# Screening crystals that contain silver for a target extinction coefficient at 589 nm

Task: find which of 16 crystals that contain silver has an extinction coefficient at 589 nm of 1.020, within 0.200. Extinction coefficient at 589 nm is calculated one candidate at a time with PBEsol in VASP. Earlier calculations give the band gap for each candidate:

| candidate | band gap (eV) |
|---|---|
| AlGa2Ag3S6 (P31c) | 0.98 |
| NbCo2Ag (Pm-3m) | 0.00 |
| CaAgAuSiS4 (C2) | 0.52 |
| ZrZnCuAgSe4 (I-4) | 0.83 |
| ScInAg2S4 (P2/m) | 0.82 |
| TaAg (CsCl type) | 0.00 |
| Ag3Au3Sn2 (Pmn2_1) | 0.00 |
| TaAg3 (P4/mmm) | 0.00 |
| ScAgO2 (R-3m) | 2.19 |
| Ga8AgAu (C222) | 0.00 |
| Zr2Zn2CuAg3Se8 (C2) | 0.78 |
| TiAlAg6 (Pmm2) | 0.00 |
| AgRu (P4/mmm) | 0.00 |
| NaAlAgBS4 (I-4) | 2.25 |
| ZrZnAg2Se4 (I-42m) | 0.90 |
| Ag4TeSe2S3 (C2/m) | 0.00 |

The choice is guided by earlier results for crystals that contain silver: where the band gap is larger, the extinction coefficient at 589 nm is mostly lower. Starting with ZrZnAg2Se4, the calculated extinction coefficient at 589 nm is 0.727. To raise the value, Zr2Zn2CuAg3Se8 (band gap 0.78 eV, so smaller) is tried: 1.107. With this result inside the tolerance, this crystal is the answer. The search ends.